Which of 11 crystals that contain platinum has an elastic constant C12 of 217 GPa, within 5 GPa? You calculate the elastic constant C12 for one candidate at a time with AM05 in VASP.

The table below lists the volume per atom of each candidate, taken from earlier calculations.

| candidate | structure | volume per atom (Å³) |
|---|---|---|
| ScPt3 | Cu3Au type | 15.360 |
| In2Pt | antifluorite | 21.532 |
| MnPt3 | Cu3Au type | 14.411 |
| Ni3Pt | Cu3Au type | 11.596 |
| CoPt3 | Cu3Au type | 13.921 |
| NiPt3 | Cu3Au type | 13.877 |
| NaPt2 | cubic Laves | 17.378 |
| PtSn2 | fluorite | 22.316 |
| Co3Pt | Cu3Au type | 11.649 |
| PtAs | NiAs type | 17.471 |
| ThPtSn | half-Heusler | 25.417 |

Past results for crystals that contain platinum guide the search. In these crystals a larger volume per atom mostly means a lower elastic constant C12. ThPtSn comes first, with an elastic constant C12 of 79 GPa. To raise the value, you take MnPt3, with a smaller volume per atom (14.411 Å³), and obtain 203 GPa. A linear estimate from the last two results points to a volume per atom near 13.168 Å³. The closest remaining candidate is NiPt3 (13.877 Å³), which yields 224 GPa. Too high, so you choose CoPt3, whose volume per atom is larger at 13.921 Å³. The calculation gives 216 GPa. The value is close enough to 217 GPa, so this crystal is the answer.